# A crystal of specified basal-plane lattice thermal conductivity at 300 K from crystals of space group R-3 that contain oxygen

Which of 11 crystals of space group R-3 that contain oxygen has a basal-plane lattice thermal conductivity at 300 K of 7.22 W/(m K), within 0.50 W/(m K)? The basal-plane lattice thermal conductivity at 300 K is calculated with PBEsol in VASP, one candidate at a time.

Values of transverse speed of sound for the candidates, taken from earlier calculations:

```
candidate  transverse speed of sound (km/s)
MgTiO3                                 4.79
CdTiO3                                 3.00
CdGeO3                                 2.85
MgSnB2O6                               4.33
CsAlC2O6                               3.02
CdSnO3                                 2.53
RbAlC2O6                               3.32
KAlC2O6                                3.74
CaCdC2O6                               2.95
CaSnB2O6                               3.81
MgGeO3                                 4.50
```

Earlier results for crystals of space group R-3 that contain oxygen show that a higher transverse speed of sound mostly goes with a higher basal-plane lattice thermal conductivity at 300 K. This guides the choice among the candidates.

The first candidate is CsAlC2O6, with a basal-plane lattice thermal conductivity at 300 K of 4.15 W/(m K).

This is too low, so a crystal with a higher transverse speed of sound comes next: KAlC2O6, with 3.74 km/s. It gives 6.48 W/(m K).

By a straight line through the last two results, the target lies at a transverse speed of sound of about 3.97 km/s. CaSnB2O6 (3.81 km/s) is nearest and yields 12.01 W/(m K).

Search ended without a match after three runs. From the results and the search rule, the wanted crystal should have a transverse speed of sound between 3.74 km/s and 3.81 km/s, but no untried candidate falls in that range. Closest result: KAlC2O6, at 6.48 W/(m K).